Dependence of the band gap of Li3Sb (P6_3/mmc) on thickness of a film with (0001) faces

Target: band gap of Li3Sb (P6_3/mmc) equal to 1.132 eV (tolerance 0.030 eV). Varied: thickness of a film with (0001) faces. Method: PW91, FLEUR MaX-R8.1. Crystal structures were relaxed with PBE before these calculations. No runs are provided outside the set 4.2, 8.3, 12.5 and 16.7 Å.

The first run, at 4.2 Å, gives 1.288 eV.

Result of the first run, at an extreme setting: too high. Settings on one side are therefore excluded, and 8.3 Å is run next. It gives 1.152 eV.

This value meets the target within the tolerance, and the search is finished after two runs.